### Search among crystals that contain germanium for a chosen density

This entry searches 12 crystals that contain germanium for a density of 3.980 g/cm³, within 0.080 g/cm³. Each candidate is calculated in turn with PBE+D3(BJ) in GPAW.

The table below gives the known mean atomic mass of every candidate.

| candidate | mean atomic mass (u) |
|---|---|
| GePbAs2 (P3m1) | 107.42 |
| GeSeS (P2_1/m) | 61.22 |
| MoGeAs2F4 (Amm2) | 49.30 |
| ZrGePb2O6 (I4mm) | 67.42 |
| GeS2 (P6_3/mmc) | 45.58 |
| Ge2Se3S (Cm) | 69.04 |
| SiGeSe2S2 (P2_1/m) | 53.80 |
| GeO2 (P4_12_12) | 34.88 |
| GeSnS4 (P2/m) | 53.26 |
| MgGeBr6 (R3) | 72.04 |
| Si4GeC7 (P-6) | 22.42 |
| Ge2P2Te (P-3m1) | 66.96 |

Earlier results for crystals that contain germanium show that a higher mean atomic mass mostly goes with a higher density. This guides the choice of candidates. The search starts with GePbAs2. The result is 5.998 g/cm³. Above the target. The search turns to MgGeBr6, whose mean atomic mass is 72.04 u, a lower value. Its result is 4.224 g/cm³. A straight line through the last two results puts the target at a mean atomic mass of about 67.17 u. Of the candidates left, Ge2P2Te comes nearest, with 66.96 u. It gives 4.920 g/cm³. Ge2P2Te did not behave as the rule of thumb expects. Its result went further from the target. So the mean atomic mass alone does not decide. As the result is above the target, GeSnS4 was chosen next for its lower mean atomic mass (53.26 u). This gives 4.236 g/cm³. The last two points, joined by a straight line, reach the target near a mean atomic mass of 48.13 u. MoGeAs2F4 is the nearest candidate left (49.30 u). It gives 4.028 g/cm³. The search ends with this crystal, after five runs. Its result is within the tolerance.